**Among crystals that contain barium, a crystal with a given formation energy**

Here 11 crystals that contain barium are searched for a formation energy of -0.46 eV/atom, within 0.08 eV/atom, with one candidate at a time calculated by PBEsol in VASP. Each candidate's mean atomic mass is known beforehand and appears in the table below.

| candidate | mean atomic mass (u) |
|---|---|
| Ba2Cu3As2O2 (I4/mmm) | 71.90 |
| BaGe2 (CdI2 type) | 94.20 |
| BaGaAg2 (R-3m) | 105.70 |
| BaYMnCuO5 (P4mm) | 47.19 |
| BaMgGa3 (I-4m2) | 74.16 |
| BaHfN2 (P4/nmm) | 85.96 |
| Ba3SrSn4O8 (P1) | 68.90 |
| BaSrMg4 (P6_3mc) | 53.70 |
| BaFeO3 (cubic perovskite) | 48.23 |
| BaSrTiNbO6 (P4/mmm) | 46.17 |
| BaMgIn3 (I-4m2) | 101.22 |

For crystals that contain barium, earlier results indicate that the formation energy is mostly higher where the mean atomic mass is higher. The search uses this as a guide.

1. The search starts with BaGaAg2, which gives -0.24 eV/atom.
2. Next, because the value is too high, comes BaMgIn3, whose mean atomic mass of 101.22 u is lower. Its result is -0.41 eV/atom.

The crystal thus meets the target within the tolerance, and the search ended.